Choosing among crystals that contain caesium to match a set minimum direct gap

The question here is which of 14 crystals that contain caesium has a minimum direct gap of 1.431 eV, to within 0.200 eV. We calculate the minimum direct gap for one candidate at a time with PBEsol in FLEUR MaX-R8.1. The crystal structures were relaxed beforehand with PBE. The following table lists the candidates together with their mean atomic mass, known beforehand.

| candidate | structure | mean atomic mass (u) |
|---|---|---|
| Cs2NaYCl6 | Fm-3m | 59.04 |
| Cs2BrCl | C2/m | 95.29 |
| Cs2PtBr6 | Fm-3m | 104.48 |
| CsPbBrCl2 | P4/mmm | 98.18 |
| Cs5RbI6 | P2/m | 125.95 |
| CsPbI3 | I4/mcm | 144.16 |
| Cs2LaLuS4 | C2/m | 88.49 |
| Cs6I4O | R-3c | 120.10 |
| Cs2RbYF6 | Fm-3m | 55.42 |
| Cs5RbBr6 | P2/m | 102.45 |
| CsPbCl3 | cubic perovskite | 89.29 |
| CsBaBr2Cl | P4/mmm | 93.10 |
| Cs2NaGaF6 | Fm-3m | 47.25 |
| Cs2NaLuCl6 | Fm-3m | 67.65 |

In earlier work on crystals that contain caesium, the minimum direct gap has generally been smaller where the mean atomic mass is higher, so we pick candidates with that in mind.

Starting with CsPbCl3, the result is 2.093 eV. This is above the target, so we move to a crystal with a higher mean atomic mass, namely Cs5RbBr6 (102.45 u), which gives 4.048 eV. The result for Cs5RbBr6 has moved away from the target, against the rule of thumb, so the mean atomic mass is clearly not all that counts. The search continues. Since the value is too high, a crystal with a higher mean atomic mass comes next. That is CsPbI3, at 144.16 u, and it yields 1.531 eV. This is the crystal in question, found after three runs.